Using VASP with PBEsol, we search for the share of Os replaced by Ru at which the maximum zone-centre vibration frequency of Al2Os (I4/mmm) equals 456.07 cm⁻¹ to within 0.80 cm⁻¹. We are restricted here to a fixed set of settings, namely 0, 25, 50, 75 and 100 %.

At 100 %, the first calculation yields 449.16 cm⁻¹.
Since the first run sat at an extreme setting and gave too low a value, only one direction is left to search. The next run used 50 %. It gave 457.50 cm⁻¹.
Since the target falls between the values at 50 % and 100 %, the next run is at 75 %, between these two settings. We obtain 453.75 cm⁻¹.
No available setting meets the target of 456.07 cm⁻¹. It lies between the results for the neighbouring settings 50 % and 75 %, yet both miss it by more than the tolerance. The best we can offer is 50 %, which gives 457.50 cm⁻¹, and a linear interpolation puts the target at roughly 60 %.

For reference, here are all of these runs again, in the order in which they were made.

```
share replaced (%)  max. vibration at Γ (cm⁻¹)
100                                     449.16
50                                      457.50
75                                      453.75
```